Finding a target density among crystals that contain rhenium

The question here was which of the 12 crystals that contain rhenium reaches a density of 19.7 g/cm³ to within 0.5 g/cm³. I used LDA in GPAW and calculated the candidates one after the other. Since the mean atomic mass was already available for all candidates, I collected it in this table.

| candidate | structure | mean atomic mass (u) |
|---|---|---|
| Ga2Re | P6_3/mmc | 108.6 |
| ReSeS | R3m | 99.1 |
| ReO3 | ReO3 type | 58.6 |
| Pt9Re | P-6m2 | 194.2 |
| Re2TeSeS2 | P3m1 | 107.2 |
| ReMoSe4 | P-6m2 | 99.7 |
| Al2Re | P6_3/mmc | 80.1 |
| ReSeS | P-6m2 | 99.1 |
| VReS4 | P-6m2 | 60.9 |
| Re2B | I4/mcm | 127.7 |
| NbReTeS3 | P3m1 | 83.8 |
| Re3B | Cmcm | 142.4 |

Among crystals that contain rhenium, a higher mean atomic mass mostly goes with a higher density, according to earlier results. This helped me decide which candidate to try.

I started with NbReTeS3, which gave 7.6 g/cm³.

To bring the result up, I went to Re3B, which has a higher mean atomic mass (142.4 u). Its result was 19.8 g/cm³.

I reached the target with Re3B at 19.8 g/cm³, after two runs.